Volume per atom of SiGe3 (R3m) as a function of biaxial strain in the (0001) plane

The question addressed here is at which biaxial strain in the (0001) plane the volume per atom of SiGe3 (R3m) comes to 22.61 Å³ within 0.04 Å³. Calculations with PET-OMat-S in UPET provide the answer. Runs can be carried out at -2.25, -1.5, -0.75 and 0 %, and at no other setting.

Starting at 0 %, the calculation returns 22.87 Å³. It is known that stretching a crystal usually gives it more volume. As the result so far is too high, the search moves to -1.5 %, where the value is 22.31 Å³. A linear estimate from the last two results places the target near -0.70 %. The closest setting available, -0.75 %, yields 22.59 Å³. With the result inside the tolerance, the search is complete after three runs.